### Screening crystals of space group P3m1 that contain copper by basal-plane product of resistivity and mean free path

Among 12 crystals of space group P3m1 that contain copper, we look for a basal-plane product of resistivity and mean free path of 5.833 ×10⁻¹⁶ Ω m² with a tolerance of 0.300 ×10⁻¹⁶ Ω m². The basal-plane product of resistivity and mean free path of each candidate is calculated with PBEsol in VASP, one at a time. Before choosing, we collect what is already known. Earlier calculations provide the volume per atom for each candidate:

| candidate | volume per atom (Å³) |
|---|---|
| Al3CuAg | 16.0 |
| InCuAu2 | 17.0 |
| Cu2AgRh | 13.4 |
| Al3CoCu | 13.8 |
| CoNiCu | 10.7 |
| CoNi2Cu | 10.6 |
| CuAgPdSb | 17.2 |
| AlCuPt2 | 14.0 |
| Al2Cu3Ag | 13.6 |
| Ga2Cu3Ag | 13.7 |
| CuAgRhIr | 14.0 |
| In2Cu3Ag | 16.2 |

For crystals of space group P3m1 that contain copper, earlier results give a useful rule: when the volume per atom is larger, the basal-plane product of resistivity and mean free path is mostly larger too. The choice below follows this rule.

1. We start with In2Cu3Ag, which gives 8.467 ×10⁻¹⁶ Ω m².
2. The value exceeds the target, so a crystal with a smaller volume per atom comes next. For AlCuPt2, with 14.0 Å³, the result is 9.022 ×10⁻¹⁶ Ω m².
3. AlCuPt2 gives a result further from the target, although the rule of thumb suggested otherwise. Other factors besides the volume per atom play a role. The search continues. To lower the result, we choose a smaller volume per atom. The candidate CoNi2Cu (10.6 Å³) gives 5.649 ×10⁻¹⁶ Ω m².

This crystal meets the target of 5.833 ×10⁻¹⁶ Ω m² within the tolerance. The search ends here, after three runs.